Objective: find the strain along [1-100] under uniaxial stress at which the volume per atom of TaPt2MoSe8 (P-6m2) reaches 21.41 Å³ within 0.02 Å³. Each run is a rev-vdW-DF2 calculation in VASP. Runs are available only at the following settings: -1.6, -0.8, 0, +0.8 and +1.6 %.

At 0 %, the calculated value is 21.24 Å³. As stretching a crystal usually gives it more volume, a value that is too low indicates on which side to continue. The next run uses +1.6 % and yields 21.42 Å³. This value lies within the tolerance around the target of 21.41 Å³, so the search stops here.